## Search over pressure for the target change in volume per atom of Hf3Nb3C4 (P3m1)

At what pressure does the change in volume per atom of Hf3Nb3C4 (P3m1) reach −2.67 %, within 0.40 %? Calculations with PBEsol in Quantum ESPRESSO 7.5 were used to find out. Calculations are available only at the following settings: 4, 8, 12 and 16 GPa.

The search begins at 16 GPa, which gives −6.98 %. The first run sat at one end of the available settings and its value came out too low. That leaves only the settings on one side, so the next run uses 8 GPa, which gives −3.83 %. A straight line through the last two runs reaches the target at about 5.1 GPa. The nearest available setting is 4 GPa, which gives −2.02 %. Neither 4 GPa nor 8 GPa gives a result within the tolerance, although these two neighbours enclose the target of −2.67 %. A straight line between their results reaches the target near 5.4 GPa. The best available setting is 4 GPa, which gives −2.02 %.